The share of I replaced by F at which the transverse speed of sound of NaI (rock salt) reaches 1.614 km/s, within 0.030 km/s, was sought by calculations at the PBEsol level with VASP. Calculations can be performed only at the following settings: 0, 25, 50, 75 and 100 %.

The starting point was 0 %, for which 1.551 km/s was found. A value below the target was obtained in the first run, which used a setting at one end of the range. The search is therefore continued on the one remaining side, with 50 %. The result is 1.905 km/s. As the results at 0 % and 50 % enclose the target, a run at 25 % was carried out next. The result was 1.709 km/s. Between 0 % and 25 %, which are neighbours among the available settings, the target of 1.614 km/s is passed, but neither of their results falls within the tolerance. The result closest to the target is that of 0 %, with 1.551 km/s. By a straight line between the two results, the target would be reached at about 10 %.

In the table below, each run described above is given in the order of execution.

| share replaced (%) | transverse speed of sound (km/s) |
|---|---|
| 0 | 1.551 |
| 50 | 1.905 |
| 25 | 1.709 |